Calculations with PBE+D3 in SIESTA 5.4.2 were run on one candidate at a time to find which of 12 crystals of three elements had a band gap of 2.497 eV, within 0.100 eV. These calculations started from structures that had already been relaxed with PBE. Values of mean atomic mass, available in advance for all candidates, are listed here.

| candidate | structure | mean atomic mass (u) |
|---|---|---|
| ZnCd2Te3 | I-4m2 | 112.2 |
| CsClO4 | F-43m | 38.7 |
| Mg2As2O7 | C2/m | 28.2 |
| Mg3B2S6 | Pnnm | 26.1 |
| AlInO3 | R3c | 38.0 |
| AlIn5P6 | P31m | 65.6 |
| Zn3Te2S | Cm | 80.6 |
| Cd2B2O5 | P-1 | 36.3 |
| Ga3In4Sb7 | R3m | 108.6 |
| Si2GeN4 | P2_1/m | 26.4 |
| Al5Sb2As3 | C2 | 60.3 |
| GaIn2P3 | I-4m2 | 65.4 |

The choice was guided by earlier results for crystals of three elements: in most of them, a higher mean atomic mass came with a smaller band gap. The search began with AlIn5P6, whose band gap came out as 0.977 eV. Since the last result fell short of the target, Cd2B2O5 was tried next, as its mean atomic mass of 36.3 u was lower. It gave 2.490 eV. With a result within the tolerance around the target of 2.497 eV, this crystal was taken as the match after two runs.